This section seeks the strain along [0001] under uniaxial stress for which InAlN2 (P3m1) attains a band gap of 0.922 eV, allowing a deviation of 0.010 eV. The band gap is calculated with PBEsol using FLEUR. Structural relaxation had been carried out beforehand with PBE, and the resulting structures were used without further change. Runs were possible at -1, 0, +1 and +2 % only, and the discussion below is confined to these settings.

As a starting point, the calculation at 0 % gives 0.846 eV.
As the value falls short of the target and the direction of change is not yet known, a second run is carried out at +2 %. It gives 0.677 eV.
The straight line defined by the last two results crosses the target at roughly -0.9 %. The run at -1 %, the nearest setting, gives 0.922 eV.
With this result, the target of 0.922 eV is met within the tolerance, and the search concludes after three runs.

For reference, the following table lists every run in the sequence in which it was performed.

```
strain (%)  band gap (eV)
0                   0.846
2                   0.677
-1                  0.922
```